**Locating the biaxial strain in the (0001) plane at which Si2Ge3C (P3m1) reaches a target volume per atom**

Using PBE in GPAW 26.7.0, we look for the biaxial strain in the (0001) plane at which the volume per atom of Si2Ge3C (P3m1) equals 18.675 Å³ to within 0.030 Å³. Only the settings -1.5, -1, -0.5 and 0 % can be computed, and the search is restricted to these values.

The first run, at 0 %, gives 18.881 Å³. The result so far is too high, and stretching a crystal usually gives it more volume. On that basis the search continues with -1 %, which returns 18.592 Å³.

A straight line through the last two runs reaches the target at about -0.71 %. The nearest available setting is -0.5 %, which gives 18.743 Å³. Neither -1 % nor -0.5 % gives a result within the tolerance, although the target of 18.675 Å³ lies between them and they are adjacent among the available settings. The closer of the two is -0.5 %, with 18.743 Å³. Drawing a straight line between their results gives an estimate of about -0.73 % for the target.